Here the question is which of 9 crystals of space group R-3m that contain sulfur has a phonon-limited electron mobility at 300 K of 285.6 cm²/(V s), within 10.0 cm²/(V s). To answer it, I calculate the phonon-limited electron mobility at 300 K with r2SCAN in VASP 6.6.1, one crystal at a time. For the mobility, the bands were fitted to HSE06 in VASP, and the electron–phonon couplings come from a GGA in Quantum ESPRESSO.

From earlier calculations I already know the band gap of each candidate:

```
candidate  band gap (eV)
KScS2               2.15
Ca2TeS              1.77
Mg2TeS              0.89
AlAuS2              2.00
InAuS2              1.25
AlAgS2              2.14
Ca2SeS              2.56
Sr2SeS              2.70
Sr2TeS              2.05
```

Among crystals of space group R-3m that contain sulfur, a larger band gap mostly goes with a lower phonon-limited electron mobility at 300 K, as earlier results show. This tells me which candidate to try.

1. My first calculation is for KScS2, and it gives 30.6 cm²/(V s).
2. The result lies below the target. Next I take InAuS2, with a smaller band gap of 1.25 eV, and obtain 291.1 cm²/(V s).

This crystal meets the requirement, so no further candidates need to be checked.